Finding the isotropic strain that gives LaAlO3 (R-3c) a chosen shortest interatomic distance

We want to find the isotropic strain at which LaAlO3 (R-3c) has a shortest interatomic distance of 1.95 Å, within 0.01 Å. To find it, we use calculations with PBE, carried out in the unnamed code. Calculations are available only at the following settings: -3.97, 0, +0.34 and +1.09 %.

At 0 %, the first calculation gives 1.92 Å. The value so far is too low. Since stretching the lattice lengthens the bonds, the next setting should lie on the side this indicates, so we try +1.09 %. It gives 1.95 Å. The result lies within the tolerance, so no further runs are needed.